The question for IrRu (P4/mmm) is this: at which biaxial strain in the (001) plane does its density come to 17.147 g/cm³, within 0.020 g/cm³? Calculations with MACE-MPA-0 in MACE will tell us. The only settings at which we can run the calculation are 0, +0.75, +1.5 and +2.25 %.

Starting at +0.75 %, we obtain 16.995 g/cm³. To correct a value that is too low, we use the fact that stretching a crystal usually lowers its density. It points to 0 % as the next setting, for which we find 17.147 g/cm³. Since this is within the tolerance of the target, the search ends at this point.